This memo describes a search for the biaxial strain in the (001) plane at which Ga2CdSe4 (I-4) has a volume per atom of 25.59 Å³, with a tolerance of 0.04 Å³. The calculations use PBEsol in the unnamed plane-wave code. Only the following settings can be evaluated: 0, +1.5, +3 and +4.5 %.

The first run, at 0 %, gives 25.25 Å³.

At this stage the result is too low. It is known that stretching a crystal usually gives it more volume. The search therefore moves to +1.5 %, where the value is 25.56 Å³.

The result is close enough to the target, and the search stops after two runs.